The aim of this search is the pressure that brings the mean nearest-neighbour distance of Lu2ScAlO6 (I4/m) to 1.952 Å within 0.002 Å. All runs use CHGNet 0.3.0 in the chgnet package. I have set up calculations at 0, 4, 8 and 16 GPa only. Settings between these values are not possible.

My first calculation was at 0 GPa. The result is 1.976 Å. The value so far was too high. Since pressure usually brings the atoms closer together, I moved to 8 GPa, on the side this points to, and obtained 1.953 Å. Since this is within the tolerance, no further runs were needed.